Goal: a volume per atom of 18.18 Å³, within 0.40 Å³. Candidates: 12 crystals of space group P3m1. Method: PET-OMat-S in UPET 0.3.1, one candidate per run.

For every candidate, the mean atomic mass is already available:

| candidate | mean atomic mass (u) |
|---|---|
| Ta2NbVGe2 | 108.5 |
| BaGaGeH | 70.2 |
| Al2InAs3 | 65.6 |
| AlMoN2 | 37.7 |
| NbSi7C8 | 24.1 |
| NbCr2Al2MoC2 | 46.4 |
| VMoAs2 | 74.2 |
| Al6AsN5 | 25.6 |
| AlIn5N6 | 57.1 |
| CuRhSbAs | 90.8 |
| ScAl2GaN4 | 28.1 |
| HfSi4GeC6 | 36.3 |

Among crystals of space group P3m1, earlier results link mean atomic mass and volume per atom. A higher mean atomic mass mostly means a larger volume per atom. We pick candidates on that basis. We begin with Al6AsN5 and get 12.55 Å³. The value is too low. A higher mean atomic mass should help, so we try AlIn5N6 (57.1 u). It gives 15.16 Å³. Draw a straight line through the last two results. It meets the target at a mean atomic mass of about 93.5 u. So we try CuRhSbAs, whose mean atomic mass is 90.8 u. It gives 18.23 Å³. So this is the crystal we wanted. It meets 18.18 Å³.